Among 16 crystals that contain silicon, one is sought whose bulk modulus equals 222 GPa to within 7 GPa. Candidates are calculated in turn with PBEsol, using the unnamed code.

The table below gives, for each candidate, the volume per atom obtained in earlier calculations.

| candidate | structure | volume per atom (Å³) |
|---|---|---|
| HfMoSi | Fmmm | 15.875 |
| Hf6Ta2Si2GeC | C2 | 16.724 |
| Li2MgSiSe3S | Cm | 22.169 |
| TaMoSi | Fmmm | 15.015 |
| PdPt3Si4 | Pm | 14.803 |
| TaW2Si6 | Fmmm | 13.686 |
| Nb5WSi4 | P4/mmm | 15.538 |
| Sr2SiGeO6 | Fm-3m | 10.343 |
| Si14GeSn | P-42m | 20.941 |
| Ga4SiGeS2 | I-4 | 21.607 |
| Nb2CoSi2 | Immm | 13.866 |
| ZrAlSiC | P4/mmm | 15.445 |
| ZnCu2SiSe2S2 | C2 | 19.053 |
| ZrSi2GeO8 | Pm | 9.417 |
| TiNiSi2 | P4/mmm | 12.429 |
| VRuSi | half-Heusler | 15.089 |

Among crystals that contain silicon, a larger volume per atom has generally gone together with a lower bulk modulus in earlier results, and the search makes use of this.

The first calculation concerns VRuSi, and the result is 198 GPa. A smaller volume per atom is called for, as the last value was too low. For TaW2Si6, with a volume per atom of 13.686 Å³, the calculation gives 218 GPa. Its value lies within the tolerance, and this crystal is accordingly the one that was sought. The search required two runs.